# Screening of crystals that contain scandium by minimum direct gap

Which of 12 crystals that contain scandium has a minimum direct gap of 0.84 eV, within 0.10 eV? The minimum direct gap is calculated for one candidate at a time, with LDA in Elk. The structures used here were obtained beforehand by relaxation with PBEsol.

The candidates are listed below together with their known mean atomic mass.

```
candidate	mean atomic mass (u)
ScInN2 (P4/mmm)	46.95
YScInN3 (P3m1)	48.45
ScNiP (half-Heusler)	44.87
ScOF (R-3m)	26.65
ScAlAs2 (P-4m2)	55.45
ScAlN2 (C2/m)	24.99
Sc2O3 (P-3m1)	27.58
Sc3GaN4 (Cmmm)	32.58
YSc2InN4 (C2/m)	43.71
YScInN3 (Imm2)	48.45
ScF3 (ReO3 type)	25.49
Sc2InN3 (P-3m1)	41.13
```

Among crystals that contain scandium, a higher mean atomic mass has mostly been found together with a smaller minimum direct gap in earlier results, and the selection was guided accordingly. ScAlN2 is calculated first. A minimum direct gap of 1.59 eV is obtained. The last value lies above the target. Moving to a higher mean atomic mass, Sc2O3 (27.58 u) is calculated, and 3.82 eV is obtained. For Sc2O3, the value moves away from the target, which shows that the mean atomic mass is not the only factor. The search is continued nonetheless. With the result too high, YSc2InN4 is taken next, as its mean atomic mass of 43.71 u is higher. It gives 1.23 eV. A straight line through the last two results puts the target at a mean atomic mass of about 46.14 u. Of the remaining candidates, ScInN2 comes closest with 46.95 u, and it gives 0.87 eV. The target of 0.84 eV is matched within the tolerance by this crystal, and the search was closed after four runs.